Among 10 crystals that contain gallium, we look for a transverse speed of sound of 2.5 km/s. Anything within 0.1 km/s will do. The transverse speed of sound comes from PET-MAD-S 1.6 calculations in UPET 0.3.1, done for one candidate after another. We already know the mean atomic mass for every candidate. Here it is:

| candidate | mean atomic mass (u) |
|---|---|
| ScAl2GaN4 (R3m) | 28 |
| AlGaIn4Sb6 (Cm) | 107 |
| Al2GaInSb2As2 (Pmm2) | 79 |
| AlGa4P5 (I-4m2) | 46 |
| Ga2In2SbAs3 (R3m) | 89 |
| Al3Ga2InP2N4 (Cm) | 38 |
| ScGa5N6 (Cm) | 40 |
| AlGa2Sb2As (C222_1) | 81 |
| Ga5SbAs4 (Cm) | 77 |
| Y2Sc5GaN8 (P4/mmm) | 37 |

For crystals that contain gallium, past results show a trend. When the mean atomic mass is higher, the transverse speed of sound is mostly lower. We let this guide the search.

Our first calculation is for Y2Sc5GaN8. It gives 5.2 km/s. Too high, so the next pick has a higher mean atomic mass. That is Ga2In2SbAs3, at 89 u, and it comes out at 2.3 km/s. From a straight line through the last two results, we expect the target near a mean atomic mass of 85 u. Among those left, AlGa2Sb2As is nearest, with 81 u. There we get 2.6 km/s. This crystal meets the target, 2.5 km/s, and we stop after three runs.